A wanted density for Li3LaBi2 (P-3m1) by adjusting the biaxial strain in the (0001) plane

At which biaxial strain in the (0001) plane does the density of Li3LaBi2 (P-3m1) reach 6.568 g/cm³, within 0.020 g/cm³? Runs with PBEsol in VASP 6.6.1 answer this. The choice is limited to -2, -1, 0, +1 and +2 %, since calculations are possible at these settings and at no others.

First, 0 %: the run gives 6.763 g/cm³. It is known that stretching a crystal usually lowers its density. Because the current value is too high, the next run used +1 % and obtained 6.666 g/cm³. A linear estimate puts the target at roughly +2.0 %, so the next run is at +2 %, the closest setting. It gives 6.571 g/cm³. That result is within the tolerance, and the search stops after three runs.